Which of 11 crystals that contain carbon has an elastic constant C13 of 167 GPa, within 6 GPa? We calculate the elastic constant C13 with PET-MAD-S 1.6 in UPET, one candidate at a time.

The table below gives the formation energy for each candidate, taken from earlier calculations.

```
candidate,structure,formation energy (eV/atom)
TiWCN,R3m,-0.770
TiSiC2,P-4m2,-0.208
Sc2CN,P4/mmm,-1.251
Ga2InHg3C3,P-62m,0.671
Si5C,P3m1,0.265
Si4GeC5,I-4,-0.205
Ta2GeC,R-3m,-0.498
VWCN,P3m1,-0.442
Si7PbC8,P3m1,0.013
Ga2InAu3C3,P-62m,0.501
TaMoSiC,R3m,-0.299
```

The choice is guided by earlier results for crystals that contain carbon, in which a higher formation energy mostly goes with a lower elastic constant C13.

The search begins with VWCN, for which the elastic constant C13 is 266 GPa. This is too high, so we move to a crystal with a higher formation energy: Si5C, with 0.265 eV/atom. It gives 63 GPa. We next take Si4GeC5, whose formation energy of -0.205 eV/atom is closest to the linear estimate of -0.097 eV/atom from the last two results. It gives 124 GPa. This is too low, so we move to a crystal with a lower formation energy: TaMoSiC, with -0.299 eV/atom. It gives 168 GPa. This crystal meets the target within the tolerance, and no further candidates need to be checked.